For Nb2TeSe2S (single layer), the task is to find the strain along the line at right angles to a shortest lattice vector under uniaxial stress at which the mean nearest-neighbour distance equals 2.588 Å to within 0.001 Å. The runs below are PBE calculations done in CP2K 2026.2. You may choose only among -1, 0, +1 and +2 %, since no other settings can be run.

A first calculation at 0 % yields 2.581 Å.

At this point the value is too low. It is known that stretching a crystal usually moves its atoms apart, so the search moves to +2 %. The result there is 2.588 Å. Since this is close enough to 2.588 Å, the search is complete.